## Finding the biaxial strain in its plane that gives ScGe2SbS5 (single layer) a target mean nearest-neighbour distance

The aim of this search is to find the biaxial strain in its plane at which the mean nearest-neighbour distance of ScGe2SbS5 (single layer) reaches 2.665 Å, within 0.002 Å. Each run is a PBE calculation in GPAW 26.7.0. The set of settings for which runs can be carried out is fixed to -2, -1, 0, +1 and +2 %.

The search starts at 0 %, where the result is 2.646 Å.

Because stretching a crystal usually moves its atoms apart, and the value so far is too low, the workflow moves to +2 %. This run gives 2.666 Å.

This value matches 2.665 Å within the tolerance, which ends the search.

If the results are interpolated, the setting for exactly 2.665 Å comes out at about +1.90 %.